# Which of the crystals of space group P2/m that contain molybdenum has the density we want

Which of these 8 crystals of space group P2/m that contain molybdenum has a density of 11.415 g/cm³, within 0.300 g/cm³? We find out by running PET-OMat-S in UPET on one candidate at a time. The mean atomic mass is known for each crystal, and we list it below:

```
candidate  mean atomic mass (u)
WMoTeO9                   45.95
W3Mo                     161.87
VMoC                      52.97
HfNb2MoN4                 64.53
HfVMo2                   105.33
NbMo3O8                   42.40
WMo3                     117.92
RuMo7                     96.59
```

If we look at earlier results for crystals of space group P2/m that contain molybdenum, a higher mean atomic mass mostly comes with a higher density. We choose the next candidate with that in mind.

The first candidate is VMoC, which gives 7.460 g/cm³. That lands too low. We choose RuMo7, which has a higher mean atomic mass of 96.59 u, and get 10.308 g/cm³. Fitting a straight line to the last two results, we land at a mean atomic mass of roughly 113.54 u. Among those left, WMo3 is closest with 117.92 u, and it gives 12.325 g/cm³. The linear estimate from our last two results points to a mean atomic mass of about 108.30 u. We take HfVMo2, nearest at 105.33 u, and get 10.627 g/cm³. Here the search comes up empty. The rule and the data so far tell us to look for a mean atomic mass between 105.33 u and 117.92 u. We go through the remaining candidates, and none of them lies there. Of all the results, the value for HfVMo2, 10.627 g/cm³, comes nearest.